Task: find the biaxial strain in the (0001) plane at which MoTe2 (P6_3/mmc) has a minimum direct gap of 1.06 eV, within 0.01 eV. The runs use rev-vdW-DF2 in Quantum ESPRESSO 7.5. Runs are possible only at -0.75, 0, +0.75 and +1.5 %.

At +1.5 %, the first run gives 0.89 eV. Run one used an end setting and came out too low. That leaves settings on one side only. Next is +0.75 %, which gives 0.94 eV. The last two runs give a straight line. It reaches the target at about −1.05 %. We run at −0.75 %, the nearest setting, and get 1.06 eV. This is within the tolerance. The search ends.